This entry searches 10 crystals that contain molybdenum for a formation energy of -0.624 eV/atom, within 0.020 eV/atom. Each candidate is calculated in turn with PET-OMat-S in UPET. The table lists the mean nearest-neighbour distance of each candidate, taken from earlier calculations.

```
candidate,structure,mean nearest-neighbour distance (Å)
Co3IrMo4,Pmm2,2.6218
MoSiN2,P3m1,1.8197
TaMoCN,P-6,2.0774
Ru3MoSi2,P4/mmm,2.5383
AlNi2Cu2IrMo2,Pmmm,2.6271
MnCoNi4Pt2Mo8,I4/mmm,2.6298
TaWMo,Fmm2,2.7392
NbWMoC3,P-6m2,2.2076
Ta2Nb3Mo,P-3m1,2.8247
NbMo2Ge6,C222,2.6471
```

For crystals that contain molybdenum, the mean nearest-neighbour distance and the formation energy mostly rise together. Earlier results show this. The choice of the next candidate follows it.

1. First candidate: Ru3MoSi2, with a formation energy of -0.445 eV/atom.
2. Too high. NbWMoC3 is chosen next for its smaller mean nearest-neighbour distance of 2.2076 Å. The result is -0.206 eV/atom.
3. NbWMoC3 did not behave as the rule of thumb expects. Its result went further from the target. So the mean nearest-neighbour distance alone does not decide. We are above the target. We therefore move to a smaller mean nearest-neighbour distance. The candidate MoSiN2 has 1.8197 Å and gives -0.624 eV/atom.

The crystal meets the target. No further candidates are needed.